For Cs3P2Cl9 (P-3m1), the aim is a band gap of 1.989 eV, within 0.020 eV, and the quantity to be varied is the share of Cl replaced by Br. The calculations were carried out at the r2SCAN level in GPAW 26.7.0. Calculations are, however, available only at 0, 11.1, 44.4, 77.8 and 100 %, so the answer must be drawn from these settings alone.

We begin at 0 %, which gives 2.333 eV. 11.1 % is taken next, because the first run, made at the outermost setting, returned a value that was too high and so left only one direction open. The value at 11.1 % is 2.262 eV.

A straight line through the last two runs reaches the target at about 54 %. The nearest available setting is 44.4 %, which gives 2.094 eV. Drawing a straight line through the two most recent results, one expects the target at roughly 65 %. At 77.8 %, the nearest available setting, the value is 1.990 eV. This falls within the tolerance, and the search concludes after four runs.